At which biaxial strain in the (001) plane does the strain normal to the plane of Ti2NbVO8 (Cm) reach −0.83 %, within 0.20 %? We answered this with calculations using PET-OMat-S+D3(BJ) in UPET 0.3.1. The available runs are restricted to -2, -1, +1 and +2 %, and intermediate settings were not computed.

At −1 %, the starting point, the result is 0.79 %.

The value so far is too high, and since a crystal that is stretched in a plane usually gets thinner across it, the next run moved to +1 %, which gave −0.74 %. This is within the tolerance, which ends the search after two runs.